Task: find the pressure at which the mean nearest-neighbour distance of Hf3Nb2C5 (R-3m) reaches 2.2611 Å, within 0.0010 Å. Calculations with r2SCAN in VASP 6.6.1 answer this. At 0, 2.5, 5 and 10 GPa a run is possible, and at no other setting.

A first calculation at 0 GPa returns 2.2746 Å. The value so far is too high. Since pressure usually brings the atoms closer together, the next setting is 2.5 GPa. It gives 2.2680 Å. The last two results, joined by a straight line, point to about 5.1 GPa. At 5 GPa, the closest setting, the value is 2.2615 Å. This lies within the tolerance. Done in three runs.